This section describes how I searched for the biaxial strain in the (0001) plane at which the band gap of W3MoS8 (P-6m2) equals 0.175 eV within 0.030 eV, with calculations at the PBE+D3(BJ) level in VASP. Only 0, +1.5, +3 and +4.5 % can be used as settings.

Starting at 0 %, I obtain 0.832 eV.

First run: an extreme setting, and the value is too high. There is nothing further out in that direction, so the search moves the other way. +3 % gives 0.386 eV.

Drawing a straight line through the two most recent results puts the target at roughly +4.4 %. The nearest setting I can use is +4.5 %. It gives 0.160 eV.

This is within the tolerance of the target, so I stopped the search here.

For reference, all of these runs are collected in the following table in the order I made them.

| strain (%) | band gap (eV) |
|---|---|
| 0 | 0.832 |
| 3 | 0.386 |
| 4.5 | 0.160 |